## Matching a desired band gap within a set of crystals of four elements

Among 13 crystals of four elements, one with a band gap of 2.85 eV (tolerance 0.10 eV) is sought. Candidates are calculated one after the other with r2SCAN in the unnamed plane-wave code. Previous calculations have established the formation energy of each candidate. These values are collected here.

| candidate | formation energy (eV/atom) |
|---|---|
| Nb2W2CN (P4mm) | -0.617 |
| Ca2TiPtO6 (I4/m) | -2.568 |
| ZnCdGeS4 (Imma) | -0.526 |
| GeSb2Te3Se (Imm2) | -0.028 |
| Na2La2Ti3O10 (I4/mmm) | -3.296 |
| Mg2AlAgTe4 (I-42m) | -0.745 |
| Y4AlGaAs6 (P3m1) | -0.958 |
| Cs2Sn2Br5Cl (Pmc2_1) | -1.494 |
| Mg2InAgS4 (I-42m) | -1.130 |
| Al2Ag2Se3S (C2) | -0.787 |
| HfSi2Ge3N8 (Pm) | -0.711 |
| Nb4WC2N3 (P-6m2) | -0.914 |
| Ti2NbRu4W (Pmmm) | -0.421 |

Among crystals of four elements, a higher formation energy has mostly gone together with a smaller band gap in earlier results. The search uses this as a guide. The first candidate is Mg2InAgS4, and its band gap comes out as 2.22 eV. That is below the target, so we choose Cs2Sn2Br5Cl, whose formation energy of -1.494 eV/atom is lower. It gives 2.84 eV. The search is complete after two runs, with this crystal as the result.